To settle which thickness of a film with (001) faces yields a minimum direct gap of 4.407 eV for NaBr (rock salt), within 0.006 eV, a series of PBE calculations was run in FLEUR MaX-R8.1. All values refer to crystal structures that were relaxed beforehand with PBEsol. Runs are available at 5.9, 8.9, 11.8 and 14.8 Å and at no other settings.

A first calculation at 8.9 Å yields 4.324 eV.

This result is below the target, and one run alone cannot show which way the setting should move, so the next run is made at 14.8 Å, giving 4.280 eV.

Since the last step led in the wrong direction, the next calculation goes to the opposite side, at 5.9 Å, and yields 4.409 eV.

That is within the tolerance, so the search ends there, after three runs.